## Volume per atom of HfTi3Si4 (Pm) as a function of biaxial strain in the (001) plane

We search for the biaxial strain in the (001) plane that brings the volume per atom of HfTi3Si4 (Pm) to 14.322 Å³ within 0.030 Å³, using LDA in SIESTA. The setup permits calculations at -4.5, -3, -1.5 and 0 % and at no other settings.

Starting at 0 %, the result is 14.795 Å³. The current result is too high, and stretching a crystal usually gives it more volume. The search therefore tries -1.5 % next and obtains 14.554 Å³. From the last two runs, a linear estimate gives about -2.9 %. The closest setting is -3 %, and it gives 14.329 Å³. That result meets the tolerance, and the search ends after three runs.

The table below lists every run described above, in the order we made them.

| strain (%) | volume per atom (Å³) |
|---|---|
| 0 | 14.795 |
| -1.5 | 14.554 |
| -3 | 14.329 |